I searched for the biaxial strain in the (001) plane that gives VAg3O4 (C2/c) a density of 5.920 g/cm³, accepting a deviation of 0.010 g/cm³. All runs used PBE with SIESTA. Please keep in mind that only -1.5, 0, +1.5 and +3 % can be computed. Intermediate settings are not accessible.

At +1.5 %, the calculation gives 6.005 g/cm³. At this point the result is too high. It is known that stretching a crystal usually lowers its density, so the search moves to +3 %. This gives 5.919 g/cm³. This meets the target within the tolerance. The search is complete after two runs.